The aim is to find the pressure at which TaGe2 (fluorite) has a density of 10.09 g/cm³ to within 0.20 g/cm³, using PBEsol in the unnamed code. Only -2, -1, 0, 3, 7, 15, 30, 50, 75 and 100 GPa can be used as settings for the runs.

Starting at 0 GPa, we obtain 9.14 g/cm³. The current value is too low. As pressure raises the density, 30 GPa is the sensible next step, and it gives 10.98 g/cm³. A straight line through the last two runs reaches the target at about 15.5 GPa. The nearest available setting is 15 GPa, which gives 10.17 g/cm³. That is within the tolerance of the target, so the search stops here.